The goal is to find which of 15 crystals of space group Imm2 has a minimum direct gap of 2.508 eV, within 0.100 eV. The minimum direct gap is calculated with PBE in GPAW, one candidate at a time. The next table shows one value per candidate. It is the mean nearest-neighbour distance, taken from earlier calculations.

```
candidate  mean nearest-neighbour distance (Å)
Al3Sb2As                                 2.560
Zn4CdTe4S                                2.567
ZrHfTi2O8                                1.984
In5AsP4                                  2.583
Ga2SeS2                                  2.365
BaSrZr2O6                                2.214
Al2InAs3                                 2.507
Sr2ScBiO6                                2.229
B3SbP2                                   2.007
AlB2N3                                   1.622
Si4Ge5Sn                                 2.448
NaLiSi2                                  2.535
MgHfAl2O6                                1.925
Si2Ge                                    2.389
ZrTiPb2O6                                2.037
```

Among crystals of space group Imm2, a larger mean nearest-neighbour distance mostly goes with a smaller minimum direct gap. This is known from earlier results. It helps us choose the next candidate.

1. I started with NaLiSi2. The calculation gives 0.282 eV.
2. This is too low. The next choice is B3SbP2, which has a smaller mean nearest-neighbour distance of 2.007 Å. Its result is 0.843 eV.
3. This result is too low. So the next candidate should have a smaller mean nearest-neighbour distance. I chose AlB2N3, with a mean nearest-neighbour distance of 1.622 Å. It gives 3.258 eV.
4. The value lies above the target. A crystal with a larger mean nearest-neighbour distance is therefore next. This is MgHfAl2O6, at 1.925 Å. The result is 3.871 eV.
5. The result for MgHfAl2O6 is further from the target than before. The rule of thumb predicted the opposite. So the mean nearest-neighbour distance does not explain everything. The search continues from here. Since the value is too high, the search moves to a larger mean nearest-neighbour distance. The next candidate is ZrHfTi2O8, with 1.984 Å. It gives 2.491 eV.

This crystal meets the target. No further candidates need to be checked.